# The maximum zone-centre phonon frequency without LO shift of Ga3AlAs4 (Cm) and the biaxial strain in the (001) plane that delivers it

Calculations with PBEsol, run in the unnamed code, are used to find the biaxial strain in the (001) plane that brings the maximum zone-centre phonon frequency without LO shift of Ga3AlAs4 (Cm) to 361 cm⁻¹, allowing 1 cm⁻¹ either way. The calculations can only be run at a fixed set of settings, however: -1, -0.5, 0, +0.5 and +1 %.

We begin at 0 %, which yields 358 cm⁻¹.

Too low, then. Since one result says nothing about the direction of change, a further run follows at +1 %, producing 350 cm⁻¹.

Drawing a straight line through the two most recent results puts the target near -0.38 %. We run at -0.5 %, the closest setting on offer, and get 361 cm⁻¹.

That is within the tolerance, so the search stops here.

The table that follows brings together every run mentioned so far, in the order in which it was made.

```
strain (%)  max. phonon at Γ, no LO shift (cm⁻¹)
0                                            358
1                                            350
-0.5                                         361
```